### Going through crystals of the CsCl type to match a density

Which of 10 crystals of the CsCl type has a density of 10.24 g/cm³, within 0.40 g/cm³? To find out, we run MACE-MPA-0 calculations in MACE 0.3.16, one candidate per run. Each candidate comes with a known mean atomic mass:

| candidate | mean atomic mass (u) |
|---|---|
| AlCo | 43 |
| InPd | 111 |
| TiRu | 74 |
| HfAu | 188 |
| AuPd | 152 |
| LiAg | 57 |
| NbMo | 94 |
| AuIr | 195 |
| WMo | 140 |
| LuAu | 186 |

So for crystals of the CsCl type, earlier results say the mean atomic mass and the density mostly rise together. A higher mean atomic mass tends to mean a higher density, and we pick on that basis.

We start with AuIr, whose density comes out as 19.83 g/cm³. The value is too high. A crystal with a lower mean atomic mass is taken next, TiRu (74 u), and gives 8.49 g/cm³. Taking a straight line through the last two results, the target lands at a mean atomic mass near 93 u, so we try NbMo, at 94 u, and get 9.28 g/cm³. A straight line through the last two results puts the target at a mean atomic mass of about 118 u. Of the candidates left, InPd is nearest, at 111 u, and gives 10.30 g/cm³. So the search is over, since this crystal is the one being looked for.